The mean nearest-neighbour distance of FeCoPt2 (Cmmm) was to be brought to 2.622 Å, within 0.002 Å, by choice of the shear strain between [001] and [010]. The runs used r2SCAN in the unnamed code. Only the settings 0, +1.5, +3 and +4.5 % were available for the runs.

A first run at 0 % gave 2.662 Å. With the first run already at the end of the available settings and its result too high, only one side was left to search. The run at +3 % followed and gave 2.634 Å.

A linear estimate from the last two runs put the target at about +4.3 %. The run was made at +4.5 %, the nearest available, and gave 2.621 Å. With this the target was reached within the tolerance. The search took three runs in total.